This part of the data set asks which of 10 crystals of space group R-3c that contain oxygen has a lattice parameter a of 5.34 Å, within 0.03 Å. The lattice parameter a is calculated for one candidate at a time with PBEsol+D3 in SIESTA.

The table below lists the mean atomic mass of each candidate, which was known before the search began.

```
candidate  mean atomic mass (u)
SrCO3                     29.53
LiBiO3                    52.78
CdCO3                     34.48
BaCO3                     39.47
CaCO3                     20.02
LaAlO3                    42.78
Al2O3                     20.39
In2O3                     55.53
KBiO3                     59.21
MgCO3                     16.86
```

The choice of candidates is guided by earlier results for crystals of space group R-3c that contain oxygen. In these, a higher mean atomic mass has mostly come with a larger lattice parameter a.

MgCO3 is calculated first, with a result of 4.66 Å.

That is below the target. The next candidate therefore has a higher mean atomic mass: LaAlO3, at 42.78 u, which gives 5.34 Å.

This crystal meets the target of 5.34 Å, which ends the search.